This memo records a search among 13 crystals that contain molybdenum for a formation energy of -0.25 eV/atom within 0.05 eV/atom, calculating one candidate at a time with PBEsol in GPAW. Known mean nearest-neighbour distances of the candidates, from earlier calculations, are as follows.

```
candidate,structure,mean nearest-neighbour distance (Å)
PdMoSi,half-Heusler,2.54
Ti6NbCo16Mo,I-42m,2.44
WMoO6,Amm2,1.78
Mo2As3P,Cm,2.47
TiMoC,P31m,2.09
Ti4Ta2NbMoC8,Pm,2.17
TiPtMo6,Pm-3,2.54
NaMoSO,R3m,2.27
TiCuPtMo9,P4mm,2.70
Ta2Nb3Mo,P-3m1,2.79
TaMo3N4,P-6m2,2.16
Nb2MoN3,P-3m1,2.16
Mo2C,Pbcn,2.08
```

Guide for crystals that contain molybdenum: a larger mean nearest-neighbour distance mostly means a higher formation energy, according to earlier results. Starting with PdMoSi, the calculated formation energy is 0.26 eV/atom. The last value is too high. Moving to a smaller mean nearest-neighbour distance, the next candidate is NaMoSO, with 2.27 Å. It gives -1.18 eV/atom. From a straight line through the two latest results, the target corresponds to a mean nearest-neighbour distance of about 2.44 Å. The next candidate is Ti6NbCo16Mo, at 2.44 Å, with a result of -0.28 eV/atom. This crystal meets the target of -0.25 eV/atom within tolerance. The search ends after three runs.